We sought the shear strain between [001] and [100] at which the mean nearest-neighbour distance of TaNbSi4 (P2) reaches 2.5629 Å, within 0.0007 Å, using PBEsol calculations in VASP. Runs are available at 0, +1.12, +2.25 and +3.38 % and at no other settings.

A calculation at 0 % gives a value of 2.5670 Å. Since the first run was made at an extreme setting and the value obtained was too high, the remaining settings all lie on one side. Of these, +2.25 % is the next, and it gives 2.5614 Å. A straight line through the last two runs reaches the target at about +1.6 %. The nearest available setting is +1.12 %, which gives 2.5649 Å. Between the neighbouring settings +1.12 % and +2.25 % the result passes through the target of 2.5629 Å, but neither setting itself comes within the tolerance. The best available result is therefore that for +2.25 %, 2.5614 Å. On a linear interpolation, the target corresponds to about +1.8 %.

For completeness, the calculations are collected in the following table in chronological order.

| strain (%) | mean nearest-neighbour distance (Å) |
|---|---|
| 0 | 2.5670 |
| 2.25 | 2.5614 |
| 1.12 | 2.5649 |